### Crystals of space group P3m1 that contain carbon: selection of a candidate by elastic constant C11

Which of 10 crystals of space group P3m1 that contain carbon has an elastic constant C11 of 540.2 GPa, to within 20.0 GPa? To answer this, candidates are calculated one after another with MACE-MPA-0 in MACE.

The candidates and their volume per atom, as known from earlier calculations, are given in the table below.

```
candidate  volume per atom (Å³)
ZrHgCO                   17.222
Ta4PtSnC4                15.681
GePb2C                   24.994
Zr5NbC3N3                12.362
Ti5NbC3N3                10.029
ZrHfCN                   12.445
Si5SnPbC5                14.292
Hf5NbC3N3                11.829
TiTaMoC3                 10.593
NbVC                     12.587
```

Among crystals of space group P3m1 that contain carbon, a larger volume per atom has in earlier results mostly gone with a lower elastic constant C11, and the selection is guided accordingly.

The first calculation, for Zr5NbC3N3, gives 473.3 GPa.

This is too low, so a crystal with a smaller volume per atom is taken next. The choice is TiTaMoC3, with a volume per atom of 10.593 Å³, and it gives 552.7 GPa.

This result matches the target within the tolerance, so the crystal is the one being looked for. The search required two runs.